Band gap of crystals that contain germanium: selection of a candidate

The question is which of 8 crystals that contain germanium has a band gap within 0.090 eV of 1.004 eV. PBE0 calculations in PySCF are done for one candidate at a time. The calculations used crystal structures relaxed with PBE. The table lists the mean atomic mass of the candidates, which is already available.

| candidate | mean atomic mass (u) |
|---|---|
| Si4Ge3Sn (Cm) | 56.1 |
| Ge5C3 (P-43m) | 49.9 |
| SiGe2C3 (P3m1) | 34.9 |
| CdGePN (P3m1) | 57.5 |
| Si2Ge (P3m1) | 42.9 |
| Ge2PbS3 (P-3m1) | 74.8 |
| SiGe (zinc blende) | 50.4 |
| GeCO4 (F-43m) | 24.8 |

Among crystals that contain germanium, a higher mean atomic mass has mostly gone together with a smaller band gap in earlier results, and the choice was made accordingly.

The first calculation is for SiGe and gives 1.797 eV. The value exceeds the target. Next is CdGePN, whose mean atomic mass is higher, at 57.5 u. The result is 1.788 eV. Too high a value calls for a higher mean atomic mass. The next candidate, Ge2PbS3 with 74.8 u, gives 1.024 eV. This crystal is therefore the one that was looked for.